# Tuning the density of Hf4Co4Si7 (I4/mmm) by strain along [001] under uniaxial stress

This section locates, by MACE-MPA-0 calculations in MACE, the strain along [001] under uniaxial stress for which the density of Hf4Co4Si7 (I4/mmm) equals 9.13 g/cm³ within 0.01 g/cm³. Calculations are available only at -1, 0, +1 and +2 %.

We begin at 0 %, which gives 9.18 g/cm³. The value so far is too high. Since stretching a crystal usually lowers its density, the next run used +2 %, which gave 9.07 g/cm³. Drawing a straight line through the last two results gives about +0.9 % for the target. At +1 %, the nearest setting available, the result is 9.13 g/cm³. This value falls within the tolerance, and no further runs are needed.

All runs are collected in the table below, in the order of execution.

| strain (%) | density (g/cm³) |
|---|---|
| 0 | 9.18 |
| 2 | 9.07 |
| 1 | 9.13 |